The strain along [110] under uniaxial stress that gives ZnCu2SiTe4 (I-42m) a chosen mean nearest-neighbour distance

The task is to find a strain along [110] under uniaxial stress for ZnCu2SiTe4 (I-42m). At that strain along [110] under uniaxial stress, the mean nearest-neighbour distance should be 2.5709 Å, within 0.0020 Å. Calculations with PET-MAD-S 1.6 in UPET answer this. The settings at which a calculation may be performed are restricted to -3, -1.5, 0, +1.5 and +3 %.

The first result is 2.5743 Å. It comes from the run at 0 %. So far the result was too high. It is known that stretching a crystal usually moves its atoms apart. That pointed to -1.5 % as the next setting. The run gave 2.5667 Å. The search ends without a match. -1.5 % and 0 % are neighbouring settings. Their results bracket 2.5709 Å. Both miss the tolerance. 0 % comes closest, with 2.5743 Å. Linear interpolation puts the target at about -0.7 %.